Determination of the strain along [1-100] under uniaxial stress at which MgTi2CdO6 (R3) attains a target volume per atom

For MgTi2CdO6 (R3), the strain along [1-100] under uniaxial stress giving a volume per atom of 11.33 Å³, with a tolerance of 0.01 Å³, was searched for. The calculations were carried out at the PBE level using VASP. No runs can be carried out except at -1.2, 0, +1.2 and +2.4 %.

The first run, at +2.4 %, gave 11.42 Å³.
A value that is too high has been obtained up to this point. Since stretching a crystal usually gives it more volume, the setting 0 % is selected next, and the result is 11.32 Å³.
The tolerance is met, and the search is concluded with two runs in total.
An exact value of 11.33 Å³ would, by interpolation between the runs, correspond to about +0.24 %.